Search across 9 crystals that contain aluminium. Target band gap: 2.865 eV ± 0.100 eV. Each candidate is run with optB88-vdW in VASP 6.6.1. Geometry came from a prior PBE relaxation. Known mean atomic mass for each candidate:

| candidate | mean atomic mass (u) |
|---|---|
| Al3GaSbAs3 (R3m) | 62 |
| BaCaAl7Ga (P2) | 44 |
| LuAl3O6 (R3) | 35 |
| Al5AgS8 (F-43m) | 36 |
| TiAlRuBiO6 (R3) | 48 |
| ScAl2GaN4 (Pm) | 28 |
| Al2W3MoN6 (Cm) | 65 |
| AlGaIn2O4 (P-31m) | 49 |
| ZrTaAlC (P6_3mc) | 78 |

Guide for the selection: in earlier results for crystals that contain aluminium, mean atomic masses and band gaps mostly move in opposite directions.

Al2W3MoN6 is run first and gives 0.000 eV. Result too low. Next candidate Al5AgS8, mean atomic mass 36 u, lower than before. Result 1.354 eV. The result is below target, so ScAl2GaN4, with a lower mean atomic mass of 28 u, is next. It gives 2.903 eV. That matches the target of 2.865 eV, so this crystal is the answer. Search closed after three runs.